Screening crystals of three elements for a target effective electron mass

The question was which of 15 crystals of three elements had an effective electron mass of 0.393 mₑ, within 0.040 mₑ. The effective electron mass was calculated for one candidate at a time with PBE in SIESTA. Structural relaxation had been done beforehand with LDA.

The band gap of each candidate, known from earlier calculations, was as follows.

```
candidate  structure  band gap (eV)
Zn5Hg3S8          Pm            1.1
PbSnS2           R3m            0.7
Y2Si3O9     P6_3/mcm            4.9
Mg7ZnO8         Cmmm            3.8
ZnPbS2           R3m            0.6
Si5PbN8           Pm            1.8
ZrSi5N8           Pm            2.6
MgZnO2          P3m1            1.8
GaAlSb2           Cm            0.6
NaAu3S2        Fd-3m            0.4
HgPbS2           R3m            1.0
ZnCd6S7        I-4m2            1.5
Ga5As4P          I-4            1.2
WAs2O7        P2_1/c            2.7
W2Pb3O9         R-3c            2.7
```

The search was guided by a trend seen earlier for crystals of three elements: where the band gap was larger, the effective electron mass was mostly larger as well.

First, W2Pb3O9 was taken, giving an effective electron mass of 1.682 mₑ. Since the value exceeded the target, the next candidate was NaAu3S2, with a smaller band gap of 0.4 eV. Its result was 0.139 mₑ. From the last two results, a straight line gave a band gap of about 0.8 eV for the target. PbSnS2, at 0.7 eV, was the nearest remaining crystal and gave 0.403 mₑ. This crystal matched the target of 0.393 mₑ, and the search was ended after three runs.